This section searches for the share of Cu replaced by Au that brings the density of In2Cu3Ag3 (Pmm2) to 9.2 g/cm³, within 0.2 g/cm³. All runs use PBEsol in VASP 6.6.1. We can only run the calculations at 0, 33.3, 66.7 and 100 %.

The search starts at 33.3 %, where the result is 10.7 g/cm³. Because the result is too high and one run gives no direction, we add a run at 0 %, which yields 9.3 g/cm³. This lies within the tolerance of the target, so the search ends after two runs.